Using PBE in SIESTA 5.4.2, candidates from 10 crystals that contain sodium are calculated one after another until one has a bulk modulus of 88.64 GPa, within 3.00 GPa.

Candidates and their volume per atom, known from earlier calculations:

```json
[
  {"candidate": "KNaO", "structure": "half-Heusler", "volume per atom (Å³)": 19.03},
  {"candidate": "NaF", "structure": "rock salt", "volume per atom (Å³)": 13.15},
  {"candidate": "NaLuO2", "structure": "I4_1/amd", "volume per atom (Å³)": 13.20},
  {"candidate": "NaLaO2", "structure": "I4_1/amd", "volume per atom (Å³)": 16.89},
  {"candidate": "KNa2AuO", "structure": "P4/mmm", "volume per atom (Å³)": 22.97},
  {"candidate": "NaLiNb2O4", "structure": "P-3m1", "volume per atom (Å³)": 10.52},
  {"candidate": "KNa3I4", "structure": "Pm-3m", "volume per atom (Å³)": 37.26},
  {"candidate": "NaScInHg", "structure": "P4/nmm", "volume per atom (Å³)": 23.00},
  {"candidate": "NaP", "structure": "P4/mmm", "volume per atom (Å³)": 18.00},
  {"candidate": "NaPbO2", "structure": "P4/mmm", "volume per atom (Å³)": 14.56}
]
```

Guide for crystals that contain sodium, from earlier results: a larger volume per atom mostly comes with a lower bulk modulus. The first candidate is KNaO. Its bulk modulus comes out at 35.56 GPa. The result falls short, so the search moves to a smaller volume per atom: NaLiNb2O4 (10.52 Å³) yields 144.85 GPa. A linear estimate gives a volume per atom of about 14.90 Å³. The closest remaining candidate is NaPbO2, at 14.56 Å³, with 90.73 GPa. This crystal is the one looked for, found after three runs.